### Selecting from crystals that contain magnesium by band gap

Which of 10 crystals that contain magnesium has a band gap of 8.4 eV? A deviation of up to 0.2 eV is accepted. The band gap is computed with DSH in VASP, for one crystal after another. The calculations start from structures that had already been relaxed with r2SCAN. Each candidate's mean atomic mass is available before the search starts. The values are as follows.

```json
[
  {"candidate": "MgZnSe2", "structure": "R3m", "mean atomic mass (u)": 61.9},
  {"candidate": "MgSO4", "structure": "Cmcm", "mean atomic mass (u)": 20.1},
  {"candidate": "MgO", "structure": "rock salt", "mean atomic mass (u)": 20.2},
  {"candidate": "MgZnTeSe", "structure": "Cc", "mean atomic mass (u)": 74.1},
  {"candidate": "MgZnTe2", "structure": "R3m", "mean atomic mass (u)": 86.2},
  {"candidate": "Mg5Se4S", "structure": "Immm", "mean atomic mass (u)": 46.9},
  {"candidate": "MgZnS2", "structure": "R3m", "mean atomic mass (u)": 38.5},
  {"candidate": "MgSiP2", "structure": "I-42d", "mean atomic mass (u)": 28.6},
  {"candidate": "MgZn2O3", "structure": "P3m1", "mean atomic mass (u)": 33.8},
  {"candidate": "Mg2TeSe", "structure": "I-42d", "mean atomic mass (u)": 63.8}
]
```

The choice of candidates is guided by earlier results for crystals that contain magnesium. In these, the band gap is mostly smaller when the mean atomic mass is higher.

1. The first candidate is MgZn2O3. Its band gap comes out as 4.5 eV.
2. Since the value is too low, the next crystal needs a lower mean atomic mass. MgSO4 has a mean atomic mass of 20.1 u. Its calculated value is 10.5 eV.
3. From the two latest results, a linear estimate puts the target at a mean atomic mass of 24.9 u. The next candidate is MgSiP2, whose mean atomic mass is 28.6 u. The calculation gives 2.2 eV.
4. The last two results define a straight line in mean atomic mass. This line meets the target near 22.3 u. MgO is nearest to that, at 20.2 u, and gives 8.3 eV.

Its result matches the target of 8.4 eV within the tolerance. This crystal is the one sought.